The volume per atom of Pb2SeS (P4/mmm) is to be brought to 27.213 Å³, with a tolerance of 0.090 Å³, by varying the pressure. All values are obtained from SevenNet-0 calculations in SevenNet 0.13.0. Only a limited set of settings is available for the calculations, namely 0, 1, 2, 3 and 4 GPa.

A first run is made at 0 GPa, and a value of 28.572 Å³ is obtained. The next setting is fixed by the observation that pressure lowers the volume per atom. As the present value is too high, the run is made at 2 GPa. It gives 27.471 Å³.

The last step went in the right direction but not far enough, so the setting is moved further, to 3 GPa. This gives 27.001 Å³. Between 2 GPa and 3 GPa, which are neighbours among the available settings, the result passes through 27.213 Å³. Neither value is within the tolerance, however. The setting 3 GPa comes closest, giving 27.001 Å³. If a straight line is drawn between the two results, the target is met at about 2.5 GPa.